**Worked solution: a target substitution energy among antimony-doped crystals that contain germanium**

The task is to pick from 10 antimony-doped crystals that contain germanium one whose substitution energy is 0.899 eV, to within 0.070 eV. I run PET-OMat-S calculations in UPET for one candidate after another.

I start from the changes in volume per atom found in earlier calculations, listed here for each candidate.

| candidate | crystal structure | defect | change in volume (%) |
|---|---|---|---|
| In2Ge2O7 | C2/m | Sb-doped, cell of 33 atoms | 2.34 |
| Si3Ge2 | Imm2 | Sb-doped, cell of 30 atoms | 1.70 |
| Si9Ge | I-4 | Sb-doped, cell of 30 atoms | 1.86 |
| Si6GeSn5 | P3m1 | Sb-doped, cell of 36 atoms | 0.32 |
| W2MoSi4Ge2 | Cm | Sb-doped, cell of 27 atoms | 2.00 |
| SiGeSnN4 | Pm | Sb-doped, cell of 28 atoms | 2.11 |
| SiGeSn2 | R3m | Sb-doped, cell of 28 atoms | 0.44 |
| Si2GeSnO8 | Immm | Sb-doped, cell of 48 atoms | -0.37 |
| Zr3Ti3SiGe2 | P-62m | Sb-doped, cell of 54 atoms | 0.79 |
| Nb3Ge | Pm-3n | Sb-doped, cell of 32 atoms | 1.16 |

Earlier results for antimony-doped crystals that contain germanium show that those with a larger change in volume per atom mostly have a higher substitution energy. I use this to choose the next candidate. For Sb-doped W2MoSi4Ge2, my first candidate, I obtain 1.482 eV. To bring the value down I need a smaller change in volume per atom, so I calculate Sb-doped Nb3Ge (1.16 %) and find 0.182 eV. The straight line through the last two results crosses the target at a change in volume per atom of about 1.62 %. I therefore calculate Sb-doped Si3Ge2 (1.70 %), which gives 0.802 eV. A straight line through the last two results puts the target at a change in volume per atom of about 1.78 %. Of the crystals left, Sb-doped Si9Ge comes nearest (1.86 %), and it gives 0.936 eV. This crystal is the answer, and I need no further candidates.